Surface energy across films that contain gallium: finding a suitable candidate

We look among 14 films that contain gallium for one with a surface energy of 1.073 J/m², to within 0.050 J/m². Each candidate is calculated separately with PBEsol in SIESTA 5.4.2. Previous calculations provide the mean nearest-neighbour distance for every candidate:

```
candidate          crystal structure    film  mean nearest-neighbour distance (Å)
MgGaN(100)                    P4/nmm   7.9 Å                                1.950
GaCuTe2(11-20)                  R-3m   4.0 Å                                2.503
GaCuSe2(110)                   I-42d   7.9 Å                                2.391
TiGaSb(100)                     Fdd2   6.6 Å                                2.680
LiGaO2(001)                 I4_1/amd   8.5 Å                                1.985
GaInBiAs(11-20)                 P3m1   6.5 Å                                2.585
Ga2O3(100)                      C2/m   6.0 Å                                1.878
GaInBiSb(11-20)                  R3m   9.1 Å                                2.750
GaInSbAs(11-20)                  R3m   8.8 Å                                2.585
HfGaNi2As(100)                  I4mm   7.6 Å                                2.359
GaAs(10-10)                 wurtzite  13.7 Å                                2.446
Ga2PN(11-20)                     R3m   3.5 Å                                1.978
GaAgSe2(110)                   I-42d   6.4 Å                                2.441
Ga2InSbAs2(11-20)               P3m1   4.3 Å                                2.505
```

For films that contain gallium, previous results indicate that the surface energy mostly falls as the mean nearest-neighbour distance rises: a larger mean nearest-neighbour distance tends to mean a lower surface energy. The choice of candidate follows this trend.

We start with HfGaNi2As(100). It gives 1.557 J/m². Too high. We move to a crystal with a larger mean nearest-neighbour distance, namely TiGaSb(100) (2.680 Å), which gives 1.428 J/m². To bring the value down toward the target, we try a larger mean nearest-neighbour distance. GaInBiSb(11-20), at 2.750 Å, gives 0.383 J/m². Where this leaves us: the wanted crystal should have a mean nearest-neighbour distance no lower than 2.680 Å and no higher than 2.750 Å. No candidate left untried meets that condition, so the search is closed after three runs. The best result was 1.428 J/m², obtained for TiGaSb(100).